The aim is a uniaxial stress of -2.405 GPa for ScGa2InO6 (R3), within 0.400 GPa. The strain along [1-100] under uniaxial stress required is searched for with PBEsol in VASP 6.6.1. No settings other than -2, -1, +1 and +2 % were considered in the runs.

Starting at +2 %, a value of 4.193 GPa is obtained. It is known that more stretching needs more tensile stress. As the current value is too high, +1 % is run next and gives 2.150 GPa. A linear estimate from the last two runs places the target at about -1.2 %, so the nearest available setting, -1 %, is used. It gives -2.232 GPa. The target of -2.405 GPa is met within the tolerance, and the search is stopped.